We ask at which biaxial strain in the (0001) plane the mean nearest-neighbour distance of SiGe (wurtzite) reaches 2.389 Å, within 0.002 Å, and answer this with calculations using r2SCAN in GPAW. We restrict the runs to -2.4, -1.6, -0.8 and 0 %, and no intermediate settings are computed.

Starting at 0 %, we find 2.402 Å. The value so far is too high. Since stretching a crystal usually moves its atoms apart, the search moves to -0.8 %, which gives 2.389 Å. This meets the target of 2.389 Å within the tolerance, so no further runs are needed.